# Target mean nearest-neighbour distance for Cu2AgPd (P4/mmm): search over biaxial strain in the (001) plane

This search targets a mean nearest-neighbour distance of 2.6809 Å, within 0.0010 Å, for Cu2AgPd (P4/mmm), varying the biaxial strain in the (001) plane. All runs use SevenNet-0 in SevenNet. Runs can be performed at -1.5, -0.75, 0, +0.75 and +1.5 %, and at no other setting.

A first calculation at -1.5 % gives 2.6959 Å. The first run used the extreme setting at one end of the available range, and its value was already too high. Only settings on one side of it could therefore bring the value down, and the next run used -0.75 %, which gave 2.6909 Å.

A straight line through the last two runs reaches the target at about +0.75 %. The nearest available setting is +0.75 %, which gives 2.6813 Å. The result agrees with the target of 2.6809 Å within the tolerance, so no further runs were made.

The following table summarizes every run described in the text, in the sequence in which it was performed.

```
strain (%)  mean nearest-neighbour distance (Å)
-1.5                                     2.6959
-0.75                                    2.6909
0.75                                     2.6813
```